The question is which uniaxial strain along z gives PbSe (rock salt) a volume per atom of 28.54 Å³, to within 0.06 Å³, and it is answered by PBEsol calculations in the unnamed code. Here the available settings are -3, -2.5, -2, -1.5, -1, -0.5, 0, +0.5, +1, +1.5, +2, +2.5 and +3 %, and results exist for no others.

We begin at -2.5 % and obtain 27.69 Å³.

The result up to now is too low. It is known that stretching a crystal usually gives it more volume, so the setting should be changed in that sense, and we therefore try -1 %, obtaining 28.11 Å³.

A linear estimate based on the last two runs gives about +0.54 %. The nearest possible setting, +0.5 %, yields 28.54 Å³.

Since this lies within the tolerance of the target value, we stop here, having made three runs in total.

Taken together, the runs described so far are these, listed in the order in which they were performed:

```
strain (%)  volume per atom (Å³)
-2.5                       27.69
-1                         28.11
0.5                        28.54
```